For AlB2SbP2 (P3m1), we search for the share of P replaced by As that yields a volume per atom of 16.929 Å³ within 0.080 Å³, running PET-OMAD-S calculations in UPET. We restrict the runs to 0, 25, 50, 75 and 100 %, and no intermediate settings are computed.

Starting at 100 %, we find 18.096 Å³.

With the first run at the edge of the range and its value too high, every remaining candidate lies on one side. The search turns to 75 % and obtains 17.688 Å³.

The linear estimate from the last two runs points to about 28 %. We run the nearest available setting, 25 %, and obtain 16.900 Å³.

This is within the tolerance of the target value, so the search ends.